This part of the report searches 8 crystals of space group P6_3/mmc for one with an effective hole mass of 0.649 mₑ, within 0.040 mₑ, and the effective hole mass of each candidate is calculated in turn with r2SCAN in the unnamed plane-wave code.

From earlier calculations, the band gap is available for every candidate, as shown in the following table.

| candidate | band gap (eV) |
|---|---|
| CsCaBr3 | 4.81 |
| RbBiTe2 | 1.33 |
| ScAlO3 | 4.58 |
| ZnWN2 | 0.50 |
| CsMgBr3 | 4.94 |
| Hf2SN2 | 1.21 |
| SrZrO3 | 3.91 |
| LiYO2 | 3.90 |

For crystals of space group P6_3/mmc, earlier results indicate that a larger band gap usually goes together with a larger effective hole mass. This helped in deciding which candidate to try.

The first calculation was done for SrZrO3, and the result is 1.635 mₑ.

The value is above the target, so the search moves to a candidate with a smaller band gap. This is ZnWN2, whose band gap is 0.50 eV, and it gives 0.647 mₑ.

That is within the tolerance, which identifies this crystal as the one being searched for.